# Which pressure gives HfSn3Se8 (Cmmm) the lattice parameter a we want?

At which pressure does the lattice parameter a of HfSn3Se8 (Cmmm) reach 10.292 Å, within 0.006 Å? I answer this with PBEsol calculations in VASP. Runs are available at 0, 0.5, 1 and 2 GPa and at no other setting.

At 0 GPa, the first result is 10.353 Å. With the value too high, I look at what we know: pressure usually shortens the lattice parameters. This points me to 1 GPa, and that run gives 10.290 Å. This meets the target of 10.292 Å within the tolerance, and the search stops.